I wanted to find the pressure at which CaO (rock salt) has a mean nearest-neighbour distance of 2.339 Å, give or take 0.004 Å, and used PBEsol in Quantum ESPRESSO to get there. The only settings I can do runs at are 0, 4, 8, 12 and 16 GPa.

At 0 GPa the first calculation gives 2.384 Å.

So far the value is too high. We know that pressure usually brings the atoms closer together, so the next setting I tried was 8 GPa. It gave 2.337 Å. That falls inside the tolerance, and the search took two runs in total.